The search covers 9 crystals of space group P6_3/mmc that contain palladium. The goal is a formation energy of -0.85 eV/atom within 0.02 eV/atom, calculated for each candidate in turn with PBEsol in Quantum ESPRESSO 7.5. The table below lists the mean nearest-neighbour distance of each candidate, taken from earlier calculations.

```
candidate  mean nearest-neighbour distance (Å)
HfAlPd2                                 2.6236
PdGe                                    2.4533
Ni3Pd                                   2.4809
Pd2Si                                   2.5259
PdCN2                                   1.4806
NiPdGe                                  2.4838
PdIrGe                                  2.5513
Cu3Pd                                   2.5464
NiPdSi                                  2.4092
```

Past results for crystals of space group P6_3/mmc that contain palladium guide the search. In these crystals a larger mean nearest-neighbour distance mostly means a lower formation energy.

PdIrGe comes first, with a formation energy of -0.12 eV/atom. To bring the value down, you take HfAlPd2, with a larger mean nearest-neighbour distance (2.6236 Å), and obtain -0.85 eV/atom. The value is close enough to -0.85 eV/atom, so this crystal is the answer.